Screening crystals that contain aluminium for a required maximum zone-centre phonon frequency without LO shift

The task is to find which of 10 crystals that contain aluminium has a maximum zone-centre phonon frequency without LO shift of 291.99 cm⁻¹, within 10.00 cm⁻¹. The maximum zone-centre phonon frequency without LO shift is computed with PBEsol in VASP, one candidate at a time. From earlier calculations, the volume per atom of each candidate is already known:

```
candidate      structure  volume per atom (Å³)
AlCuGe      half-Heusler                16.522
Al2RhMo           P4/mmm                14.028
AlInS3               R-3                19.408
Ti3AlN2         P6_3/mmc                11.679
Nb3Al              Fm-3m                17.075
BaAl2             P4/nmm                28.466
Ta2Al5Rh          P4/mmm                15.498
AlAg                P2/m                16.177
AlWB                Cmcm                11.500
LiAl2AgTe4           I-4                29.633
```

For crystals that contain aluminium, previous results indicate that the maximum zone-centre phonon frequency without LO shift mostly falls as the volume per atom rises: a larger volume per atom tends to mean a lower maximum zone-centre phonon frequency without LO shift. The choice of candidate follows this trend.

1. Starting with AlInS3, we obtain 377.03 cm⁻¹.
2. Too high. We move to a crystal with a larger volume per atom, namely BaAl2 (28.466 Å³), which gives 285.68 cm⁻¹.

This crystal falls within the tolerance of the target, so the search ends with it.